A target density among crystals that contain hafnium

The aim is to find, among 12 crystals that contain hafnium, one whose density comes to 7.5 g/cm³, within 0.1 g/cm³. I ran PBE+D3(BJ) in VASP for one candidate at a time.

Each candidate is listed below with its mean atomic mass, known in advance.

| candidate | mean atomic mass (u) |
|---|---|
| Zr2Hf3Te5S5 (P3m1) | 101.08 |
| ZrHfTeSe3 (Pm) | 105.70 |
| HfSn4Se2S8 (P3m1) | 71.18 |
| HfPt2Se6 (C2/m) | 115.83 |
| Zr2Hf2Te3Se5 (Pm) | 109.76 |
| HfF4 (P2/c) | 50.90 |
| Hf3Se5S (P3m1) | 106.93 |
| Hf3V2Se10 (P-3m1) | 95.14 |
| HfSnTe2S2 (P3m1) | 102.75 |
| ZrHfSe2S2 (P2/m) | 81.96 |
| Hf4Te3S5 (Pm) | 104.75 |
| ZrHfSi2O8 (Pmm2) | 37.82 |

Among crystals that contain hafnium, the earlier calculations mostly pair a higher mean atomic mass with a higher density. I applied this rule only to crystals that contain hafnium when choosing the next candidate. The search began with Hf4Te3S5, which gave a density of 7.1 g/cm³. The result was below the target, so the next run was HfPt2Se6, with its higher mean atomic mass of 115.83 u. It gave 8.8 g/cm³. A straight line through the last two results puts the target at a mean atomic mass of about 107.36 u. Of the candidates left, Hf3Se5S comes nearest with 106.93 u, and it gave 7.5 g/cm³. This crystal is the one I was looking for, so the search ends here.